Using PBEsol in VASP, we search for the strain along [001] under uniaxial stress that brings the density of Zr2Ti3N5 (C2/m) to 6.32 g/cm³, accepting any result within 0.01 g/cm³. The available settings are 0, +1, +2 and +3 %, and any answer must come from this list.

The search begins at 0 %, with a result of 6.35 g/cm³.

Our current value was too high. Physics helps here: stretching a crystal usually lowers its density. That fixes the side of the next setting, +1 %, and the run there gave 6.32 g/cm³.

This result is inside the tolerance, so the search is complete.